For AlGa2AsN4 (P-4m2), I determine with PBEsol calculations in Quantum ESPRESSO the pressure at which the lattice parameter a comes to 3.157 Å within 0.004 Å. Calculations were feasible at 0, 3, 6, 9 and 12 GPa and at no other setting.

A first calculation at 0 GPa results in 3.217 Å. At this point my result was too high. It is known that pressure usually shortens the lattice parameters, so the next setting I chose was 3 GPa, and it yielded 3.193 Å. Since the previous step went the right way but not far enough, the next run is at 6 GPa. The result is 3.173 Å. Following a straight line through the last two runs, the target should lie near 8.4 GPa. The nearest available setting, 9 GPa, gives 3.155 Å. This is close enough to 3.157 Å to meet the tolerance, and I stopped there.